**Tuning the mean nearest-neighbour distance of NaF (rock salt) through the share of F replaced by H**

We vary the share of F replaced by H for NaF (rock salt). The goal is a mean nearest-neighbour distance of 2.364 Å, within 0.004 Å. The calculations use PW91 in GPAW. The calculations can be done only at 0, 25, 50, 75 and 100 %.

The first run is at 0 %. It gives 2.338 Å. The first run used the setting at one end of the range, and its result was too low. Only settings on one side of it are left. The next run uses 25 %. It gives 2.351 Å. By a straight line through the last two points, the target lies at about 50 %. We run at 50 %, the nearest setting. This gives 2.364 Å. This value is close enough to the target. No further runs are needed.